# Finding the share of Cd replaced by Zn that gives Cd4TeSeS2 (Pm) a chosen mean nearest-neighbour distance

Question: at which share of Cd replaced by Zn does the mean nearest-neighbour distance of Cd4TeSeS2 (Pm) reach 2.37 Å, within 0.01 Å? Calculations with PBEsol in VASP 6.6.1 answer it. Runs are possible only at the following settings: 0, 37.5, 50, 75 and 100 %.

Starting at 37.5 %, the result is 2.45 Å. The result exceeds the target. A second run, at 50 %, shows the direction and gives 2.44 Å. The last step went the right way but not far enough. The next run, at 75 %, gives 2.41 Å. The change was in the right direction but too small, so the next run is further on, at 100 %. It gives 2.37 Å. That is within the tolerance. The search stops here, after four runs.